We search 9 crystals of four elements for a shear modulus of 96.1 GPa, within 4.0 GPa, calculating one candidate after another with HISS in the unnamed code. Here is the mean nearest-neighbour distance of each candidate, as found in earlier calculations.

```
candidate   structure  mean nearest-neighbour distance (Å)
Ca2SiGeO6       Fm-3m                                1.940
NiCuPd4Sn2       Pmmm                                2.691
Al2Cu2SeS3         C2                                2.288
MgAg2SiSe4      I-42m                                2.410
SrCaGe2O6        Pmma                                2.017
Sr2NiCuAs2      P-6m2                                2.667
Nb3V3CoRh          R3                                2.483
GdYSc2O6       Pmn2_1                                2.115
Sr2NiCuP2       P-6m2                                2.589
```

Earlier results for crystals of four elements show that those with a larger mean nearest-neighbour distance mostly have a lower shear modulus. We use this to choose the next candidate.

The first calculation, for NiCuPd4Sn2, gives a shear modulus of 53.1 GPa. Below the target, so a smaller mean nearest-neighbour distance is next: MgAg2SiSe4 with 2.410 Å. Result: 17.2 GPa. MgAg2SiSe4 went the wrong way despite its mean nearest-neighbour distance. So mean nearest-neighbour distance alone does not decide it, and the search goes on. Since that is too low, we choose Ca2SiGeO6, with a smaller mean nearest-neighbour distance of 1.940 Å, and obtain 159.2 GPa. From the last two results, a straight line gives a mean nearest-neighbour distance of about 2.149 Å. Closest among the rest is GdYSc2O6 at 2.115 Å, which gives 94.8 GPa. So this crystal is the one we were looking for.